For YBi2ClO4 (P4/mmm), we look for the biaxial strain in the (110) plane at which the density comes to 7.674 g/cm³, allowing 0.020 g/cm³ either way. We use PBEsol in VASP for each calculation. One practical point before we go on: calculations can be done only at 0, +0.75, +1.5 and +2.25 %.

The calculation at 0 % comes first and gives 7.713 g/cm³.

Our result is too high, so we need to move the setting. We know that stretching a crystal usually lowers its density. That points us to +0.75 %, which gives 7.619 g/cm³.

No setting hits the target of 7.674 g/cm³. It falls between the results for 0 % and +0.75 %, which sit next to each other, yet both miss by more than the tolerance. The nearest result comes from 0 %: 7.713 g/cm³. Drawing a straight line between the two gives an estimate of about +0.31 %.